Determination of the biaxial strain in the (001) plane at which ZrTi3Si3Ge (Pm) attains a target mean nearest-neighbour distance

The biaxial strain in the (001) plane at which the mean nearest-neighbour distance of ZrTi3Si3Ge (Pm) reaches 2.463 Å, within 0.003 Å, was sought by calculations at the PBEsol level with the unnamed plane-wave code. Runs are available at -4.5, -3, -1.5 and 0 % only.

The search was started at -4.5 %. The result was 2.445 Å. A value that is too low has been obtained up to this point. Since stretching a crystal usually moves its atoms apart, the setting -1.5 % is selected next, and the result is 2.486 Å. Drawing a straight line through the last two points yields about -3.2 % for the target. The next run was therefore performed at -3 %, giving 2.464 Å. The target of 2.463 Å is thus met within the tolerance, and the search is ended after three runs.

The following table lists every run in the sequence in which it was carried out.

| strain (%) | mean nearest-neighbour distance (Å) |
|---|---|
| -4.5 | 2.445 |
| -1.5 | 2.486 |
| -3 | 2.464 |